### Crystals that contain aluminium: screening by formation energy

Which of 13 crystals that contain aluminium has a formation energy of -2.619 eV/atom, within 0.020 eV/atom? The formation energy is calculated with vdW-DF-cx in VASP, one candidate at a time. Known volume per atom of the candidates, from earlier calculations:

| candidate | structure | volume per atom (Å³) |
|---|---|---|
| AlGaIr2 | P4/mmm | 13.67 |
| AlGa2InTe4 | P3m1 | 31.42 |
| TiNbAl10 | P312 | 16.15 |
| Ti3Al2Mo | P-3m1 | 15.71 |
| AlWSe4 | Cmmm | 22.07 |
| AlGaCo2 | P4/mmm | 11.40 |
| AlGaNi2 | Heusler | 11.85 |
| NbAl10W | P312 | 15.70 |
| TaAl6W | P4/mmm | 15.42 |
| AlIn2BN4 | P3m1 | 11.83 |
| NbAl10Mo | P312 | 15.71 |
| AlWO4 | Cmmm | 10.00 |
| InAlN2 | P3m1 | 12.98 |

The candidates are crystals that contain aluminium. Earlier results for crystals that contain aluminium indicate that a larger volume per atom mostly comes with a higher formation energy, and this guides which candidate is tried. A first calculation for AlGaNi2 yields -0.546 eV/atom. This is too high, so a crystal with a smaller volume per atom is next: AlWO4, with 10.00 Å³. It gives -2.615 eV/atom. With this result the crystal meets the target of -2.619 eV/atom, after two runs in all.